## Search among crystals of space group Immm for a target Grüneisen parameter

Sought is the crystal among 12 crystals of space group Immm with a Grüneisen parameter of 1.508, within 0.050. The Grüneisen parameter is calculated one candidate at a time with PBEsol in VASP 6.6.1. The bulk modulus of each candidate is known from earlier calculations and is listed below.

```
candidate  bulk modulus (GPa)
TiNb2C3                   304
WSn3O8                    162
FeW2B2                    364
Ba5Se4S                    41
NaO                        49
Pt2Mo                     308
Rb6Te2Se                   14
HfSn3O8                   199
NbPd2                     223
Mg3ZnF8                   104
SiSn3O8                   205
Mg5Se4S                    68
```

Earlier results for crystals of space group Immm show that those with a higher bulk modulus mostly have a larger Grüneisen parameter. This is used to guide the choice of candidates.

A Grüneisen parameter of 2.587 is obtained for Pt2Mo, the first candidate.

This is too high, so a crystal with a lower bulk modulus is taken next: NaO, with 49 GPa. It gives 1.495.

The crystal sought is thus identified after two runs.